**Search for the biaxial strain in the (100) plane that gives Zn4Cd4Te7S (Cm) the wanted density**

Using LAMMPS with Stillinger-Weber, a series of runs for Zn4Cd4Te7S (Cm) was made to locate the biaxial strain in the (100) plane that gives a density of 5.705 g/cm³ to within 0.010 g/cm³. At -2, -1, 0, +1 and +2 %, and at no other setting, runs could be performed.

The first run, at -1 %, gives 5.765 g/cm³.

Because stretching a crystal usually lowers its density, a result that is too high points to 0 % as the next setting. That run gives 5.706 g/cm³.

With this value inside the tolerance, the search is complete.